# Locating the biaxial strain in the (001) plane at which GaAlN2 (P4/mmm) attains a given density

Calculations with PET-OMat-S in UPET are used to locate the biaxial strain in the (001) plane at which the density of GaAlN2 (P4/mmm) reaches 5.838 g/cm³ to within 0.020 g/cm³. Runs are limited to -2.4, -1.2, 0, +1.2 and +2.4 %, and no intermediate settings are available.

At 0 %, the starting point, the result is 5.693 g/cm³. Physically, stretching a crystal usually lowers its density. As the value so far is too low, the next run was made with −1.2 %, which yields 5.769 g/cm³.

A straight line through the last two runs reaches the target at about −2.3 %. The nearest available setting is −2.4 %, which gives 5.843 g/cm³. The target value is thus reached within the tolerance, and the search ends at this point.